**The biaxial strain in the (001) plane at which AlP (zinc blende) attains a given Debye temperature**

The biaxial strain in the (001) plane is sought at which AlP (zinc blende) has a Debye temperature of 533.06 K, within 0.90 K, using calculations with PBEsol in Quantum ESPRESSO. Calculations are available only at -4.5, -3, -1.5 and 0 %.

The initial run at -3 % yields 527.60 K. With the value too low and only one run so far, a second run at -4.5 % is needed. It yields 516.21 K. The last step led away from the target, and the run at 0 %, on the other side, yields 535.87 K. Since the target falls between the results at -3 % and 0 %, the next run is at -1.5 %, which gives 533.69 K. This falls within the tolerance, which concludes the search.